### Cs2BrCl (P4/mmm): biaxial strain in the (001) plane needed for a given density

For Cs2BrCl (P4/mmm), the question is which biaxial strain in the (001) plane gives a density of 4.185 g/cm³ within 0.020 g/cm³. Each run is a PBEsol calculation in CP2K. Calculations are available only at -3, -1.5, 0, +1.5 and +3 %.

First run: 0 %, giving 4.272 g/cm³.

The last result is too high. As stretching a crystal usually lowers its density, the next candidate is +1.5 %, whose run gives 4.172 g/cm³.

With 4.172 g/cm³ at +1.5 %, the result is within tolerance, and the search ends after two runs.

By interpolation between runs, 4.185 g/cm³ corresponds to roughly +1.31 %.